Goal: a lattice parameter a of 3.63 Å, within 0.04 Å, among 14 crystals of the CsCl type. Method optB88-vdW, program SIESTA, one crystal per run.

Listed below: candidates and mean atomic mass (known beforehand).

| candidate | mean atomic mass (u) |
|---|---|
| LiMg | 15.62 |
| GaCo | 64.33 |
| LuCd | 143.69 |
| AlCu | 45.26 |
| WMo | 139.90 |
| LaCd | 125.66 |
| ZnFe | 60.61 |
| ZrPd | 98.82 |
| TiPt | 121.47 |
| InBr | 97.36 |
| MgCu | 43.93 |
| LaIn | 126.86 |
| MnPd | 80.68 |
| TiPd | 77.14 |

Earlier results for crystals of the CsCl type show that a higher mean atomic mass mostly goes with a larger lattice parameter a. This guides the choice of candidates here.

Run 1, AlCu: lattice parameter a 3.01 Å. This is too low, so the next candidate has a higher mean atomic mass: ZrPd, with 98.82 u. It gives 3.35 Å. Estimate by straight line: mean atomic mass ≈ 142.93 u. Next LuCd (143.69 u): 3.63 Å. That meets the target of 3.63 Å, so this crystal is the one looked for. Stopped after three runs.